## A target change in volume per atom among point defects in crystals that contain platinum

We searched 8 point defects in crystals that contain platinum for a change in volume per atom of 0.604 % (tolerance 0.080 %), calculating one candidate after another with PBE+D3(BJ) in the unnamed plane-wave code.

The table gives the distance to the site's neighbours of each candidate, taken from earlier calculations.

```
candidate  crystal structure                                                                defect  mean distance to neighbours (Å)
PtSnSeS3                P3m1  As-doped, −0.8% biaxial strain in the (0001) plane, cell of 24 atoms                           2.7089
TiPtS4                 P-3m1                                            In-doped, cell of 24 atoms                           2.5849
Pt5Se8S2               P-3m1                                                              3.12% Sb                           2.6392
ZrPtSe2S2              P-3m1                                             P-doped, cell of 48 atoms                           2.5555
Pt3Se4S2               P-3m1                                            Rh-doped, cell of 36 atoms                           2.4766
PtSeS                   P3m1                                                              16.7% Cl                           2.5826
Pt2TeSeS2                 Pm                                                              12.5% As                           2.5067
Pt4TeSe6S               P3m1                                            Bi-doped, cell of 48 atoms                           2.7326
```

The choice is guided by earlier results for point defects in crystals that contain platinum: in these, a larger distance to the site's neighbours usually comes with a larger change in volume per atom.

The first candidate is Pt2TeSeS2 with 12.5% As, with a change in volume per atom of -0.707 %. Below the target, hence a larger distance to the site's neighbours: In-doped TiPtS4, with 2.5849 Å, gives 0.637 %. This meets the target of 0.604 %, so it is the crystal in question.